At what share of Ga replaced by Al does the density of GaAgO2 (R-3m) come to 7.09 g/cm³, to within 0.05 g/cm³? I looked for it with PBEsol, run in VASP. The runs are limited to 0, 25, 50, 75 and 100 %.

At 50 %, the first result is 6.83 g/cm³. The result falls short of the target. One run can't tell me which way to move, so I tried 100 % as well. It came out at 6.32 g/cm³. The linear estimate from the last two runs is about 25 %. I used 25 %, the closest setting, and got 7.07 g/cm³. This one is within the tolerance. The search is finished.

Here are all the runs, in the order I made them.

```
share replaced (%),density (g/cm³)
50,6.83
100,6.32
25,7.07
```